**Matching a target mean nearest-neighbour distance within a set of crystals that contain lanthanum**

A search is made among 12 crystals that contain lanthanum for a mean nearest-neighbour distance of 3.4561 Å, within 0.0400 Å. One candidate at a time is calculated, with r2SCAN+rVV10 in VASP 6.6.1.

The candidates, with their known mean atomic mass:

| candidate | mean atomic mass (u) |
|---|---|
| LaRu2As2 (I4/mmm) | 98 |
| LaPd2Ge2 (I4/mmm) | 99 |
| LaFeGe3 (I4mm) | 83 |
| LaAlO3 (R-3c) | 43 |
| LaPbBi2 (P4/mmm) | 191 |
| LaI3 (R-3) | 130 |
| LaAs (rock salt) | 107 |
| LaLuO3 (P6_3/mmc) | 72 |
| LaCu (CsCl type) | 101 |
| LaPd3 (Cu3Au type) | 115 |
| LaGaO3 (R-3c) | 51 |
| LaSe (rock salt) | 109 |

Previous results for crystals that contain lanthanum indicate that a higher mean atomic mass mostly comes with a larger mean nearest-neighbour distance. Candidates were chosen with this in mind. The search starts with LaFeGe3, for which a mean nearest-neighbour distance of 2.4593 Å is obtained. Too low. Next comes LaPbBi2, whose mean atomic mass is higher (191 u). Result: 3.4612 Å. The target of 3.4561 Å is met by this crystal. The search is complete after two runs.